Goal: find the strain along [010] under uniaxial stress at which the band gap of Al8Sb4As3P (C2) reaches 1.789 eV, within 0.007 eV. We run HSE06@PBE calculations in GPAW 26.7.0. We take structures that were relaxed beforehand with r2SCAN, not with the method of these calculations. The only settings we can calculate are -1.5, -0.75, 0, +0.75 and +1.5 %.

First run at +1.5 %: 1.816 eV.
Since the first run already uses an extreme setting and its value is too high, the search can only move one way. +0.75 % is next and gives 1.802 eV.
Drawing a straight line through the last two points puts the target near +0.05 %. At 0 %, the nearest option, we obtain 1.785 eV.
This meets the target of 1.789 eV, so no further runs are needed.